At what pressure does the lattice parameter a of Te (P3_221) reach 4.2253 Å, to within 0.0040 Å? We answer this with calculations using PBE+D3(BJ) in VASP. We can carry out runs at 0, 0.5, 1 and 1.5 GPa and at no other settings.

The search opens with a run at 0 GPa, which gives 4.3098 Å.

So far the value is too high. Physics gives a clear hint here: pressure usually shortens the lattice parameters. Following that hint, we move to 1 GPa and obtain 4.2526 Å.

A linear estimate from the last two runs puts the target near 1.48 GPa. The nearest setting we can use is 1.5 GPa, and it gives 4.2276 Å.

That is close enough to the target of 4.2253 Å, so we stop.